The question is at which biaxial strain in the (001) plane the mean nearest-neighbour distance of Ta2VC3 (I4/mmm) reaches 2.115 Å, within 0.001 Å. Calculations with LDA in GPAW answer it. The set of accessible settings is limited to -0.75, 0, +0.75 and +1.5 %.

The first setting is 0 %. It yields 2.117 Å. The result lies above the target. The direction of change is not yet known. A second run follows at +0.75 %. It gives 2.112 Å. The search ends without a match. The target, 2.115 Å, falls between the results for 0 % and +0.75 %. These two settings are adjacent. Neither lies within the tolerance. The best result is 2.117 Å, obtained with 0 %. Interpolating linearly gives about +0.30 %.